For YInN2 (C2/m), we look for the strain along [100] under uniaxial stress at which the transverse strain comes to 0.49 % within 0.05 %. All runs use PBEsol and are done in VASP. Runs can be done at -2, -1, +1 and +2 %, but not at any setting in between or beyond.

At +1 %, the first result is -0.24 %. The current result is too low. Given that a crystal that is stretched in one direction usually shrinks across it, the setting -2 % is the sensible next step, and it yields 0.50 %. That falls close enough to 0.49 %, and the search is done.